Finding the biaxial strain in the (0001) plane that gives ZnCd4Se2S3 (R3m) a chosen density

The biaxial strain in the (0001) plane is adjusted until the density of ZnCd4Se2S3 (R3m) lies within 0.01 g/cm³ of 4.86 g/cm³. Each run uses r2SCAN as implemented in VASP 6.6.1. The search is restricted to 0, +0.8, +1.6 and +2.4 %, since runs are possible at these settings alone.

The initial setting is 0 %. It gives 5.00 g/cm³. The last result was too high. The correction follows from the fact that stretching a crystal usually lowers its density. The next run was made at +0.8 %. This gave 4.95 g/cm³. A straight line through the last two runs reaches the target at about +2.24 %. The nearest available setting is +2.4 %, which gives 4.86 g/cm³. This value is within the tolerance. The search ends after three runs.